Which strain along [001] under uniaxial stress gives KLiTe (P4/nmm) the wanted mean nearest-neighbour distance

For KLiTe (P4/nmm), the strain along [001] under uniaxial stress is sought that brings the mean nearest-neighbour distance to 3.0118 Å, within 0.0020 Å, using LDA calculations in VASP. No setting other than -1, 0, +1 and +2 % can be run.

Starting at 0 %, the value is 3.0079 Å. It is known that stretching a crystal usually moves its atoms apart. The value so far is too low, so the search continues with +2 %, which yields 3.0195 Å. A straight line through the last two runs reaches the target at about +0.7 %. The nearest available setting, +1 %, gives 3.0167 Å. No setting meets the tolerance. The results for 0 % and +1 % bracket the target of 3.0118 Å, but neither lies within tolerance. The closest is 0 %, at 3.0079 Å. A straight line between the two results reaches 3.0118 Å at about +0.4 %.